The question is at which share of Si replaced by Ge the lattice parameter a of SiSnC2 (R3m) reaches 3.3747 Å, within 0.0040 Å. We answer it with PET-OMAD-S calculations in UPET 0.3.1. In this protocol, the allowed settings are fixed to 0, 33.3, 66.7 and 100 %. Intermediate settings cannot be run.

We start at 100 % and obtain 3.3975 Å.

The first run used a setting at one end of the available range, and its result came out too high. Only settings on one side are left to try, so the next run uses 33.3 %. It gives 3.3459 Å.

A straight line through the two latest points gives about 71 %. We run the nearest available setting, 66.7 %, and get 3.3723 Å.

The result is within the tolerance, which completes the search. In total we made three runs.